For 12 crystals of space group R3m that contain silicon, the mean nearest-neighbour distance is computed candidate by candidate with PBE in VASP until one reaches 2.57 Å within 0.03 Å.

For guidance, the already known mean atomic mass of the candidates is tabulated below.

| candidate | mean atomic mass (u) |
|---|---|
| HgSiBiAs | 128.1 |
| Si9Ge2Sn3 | 53.9 |
| BeSiAs2 | 46.7 |
| HfSi6C7 | 30.8 |
| Si5Ge2Pb | 61.6 |
| LiFe3Co3Si4 | 42.1 |
| CoNiRu2Si8 | 45.4 |
| Si6C | 25.8 |
| Si5Ge2Sn | 50.5 |
| ZnSiBiP | 83.4 |
| TiV2Si2C5 | 26.6 |
| Si6Ge3SnC4 | 39.5 |

For crystals of space group R3m that contain silicon, a larger mean nearest-neighbour distance is mostly found together with a higher mean atomic mass, according to earlier results. Candidates are chosen accordingly.

Initial candidate: HfSi6C7, with 1.92 Å.

The value falls short of the target. HgSiBiAs, whose mean atomic mass is higher at 128.1 u, is calculated next. It gives 2.62 Å.

Since the result is too high, the next candidate has a lower mean atomic mass. ZnSiBiP, with 83.4 u, gives 2.46 Å.

The search concludes with a negative result. From the values obtained and the guiding rule, the mean atomic mass of the sought crystal is bounded by 83.4 u and 128.1 u. No untried candidate falls between these bounds. The closest result, 2.62 Å, was obtained for HgSiBiAs, after three runs in total.